## Finding the strain along [111] under uniaxial stress that gives InAs (zinc blende) a chosen volume per atom

For InAs (zinc blende), we look for the strain along [111] under uniaxial stress at which the volume per atom comes to 30.119 Å³, within 0.030 Å³. Each run is a calculation with PBE in CP2K 2026.2. Calculations are available only at the following settings: -1, 0, +1 and +2 %.

Our starting point is +1 %, which gives 30.023 Å³. The value so far is too low. Since stretching a crystal usually gives it more volume, the next setting should lie on the side this indicates, so we try +2 %. It gives 30.197 Å³. Neither +1 % nor +2 % reaches 30.119 Å³ within the tolerance, although the target lies between their results and no setting lies between them. We therefore report +2 %, with 30.197 Å³, as the closest. Linear interpolation suggests the target would be met at about +1.6 %.